Finding the biaxial strain in the (0001) plane that gives BN (P6_3/mmc) a target mean nearest-neighbour distance

Using LDA in GPAW 26.7.0, we looked for the biaxial strain in the (0001) plane at which the mean nearest-neighbour distance of BN (P6_3/mmc) equals 1.391 Å to within 0.003 Å. The settings open to us are -4.5, -3, -1.5 and 0 %, and no runs are possible in between.

At 0 %, the first calculation yields 1.436 Å. Our current value is too high. Physics points the way here: stretching a crystal usually moves its atoms apart. Following that, we moved to -1.5 % and obtained 1.415 Å. A linear estimate based on the last two runs suggests about -3.2 %, so the next run is at -3 %, which comes out at 1.393 Å. The run at -3 % gives 1.393 Å, which meets the target of 1.391 Å. In total, three runs were needed.